Screening crystals that contain sulfur for a target effective electron mass

The task was to identify which of 11 crystals that contain sulfur has an effective electron mass of 0.509 mₑ within 0.020 mₑ. The effective electron mass was computed successively for individual candidates with PBEsol+D3 in SIESTA. These calculations were performed on structures relaxed earlier with PBE.

The band gap of each candidate, known from earlier calculations, is listed in the following table.

```
candidate,structure,band gap (eV)
Cd6SeS5,P3m1,0.8
Mg6SeS5,P3m1,2.7
Lu3CuTe2S3,P-62m,1.4
Zn6SeS5,P3m1,1.6
Zn5Te2S3,R3m,0.3
Si2Ge2SN4O,Cm,3.3
MgZn4SeS4,R3m,1.8
Zn5CdS6,P3m1,1.6
SiGeSN2,Cm,2.8
Be3Cd3Se5S,P3m1,1.0
Na2Bi2TeS3,Cm,1.1
```

Among crystals that contain sulfur, a larger band gap has mostly been found together with a larger effective electron mass in earlier results, and the selection of candidates was guided accordingly.

The first candidate, Na2Bi2TeS3, gives an effective electron mass of 0.207 mₑ. With the value below the target, the search moved to SiGeSN2, a crystal with a larger band gap (2.8 eV), which gives 0.525 mₑ. With the tolerance met, this crystal is identified as the one sought.